## Choosing the thickness of a film with (100) faces for a set work function in YScSb (P4/nmm)

This search looks for the thickness of a film with (100) faces that gives YScSb (P4/nmm) a work function of 3.508 eV ± 0.004 eV. The runs are made with r2SCAN in VASP 6.6.1. The available settings are limited to 4.3, 6.4, 8.6 and 10.7 Å.

The first run is at 8.6 Å and gives 3.522 eV.

The result lies above the target. The direction is not yet known from a single run. A second run at 4.3 Å gives 3.413 eV.

The results at 4.3 Å and 8.6 Å lie on either side of the target. The run at 6.4 Å lies between them and gives 3.511 eV.

This is within the tolerance of the target. The search ends with three runs in total.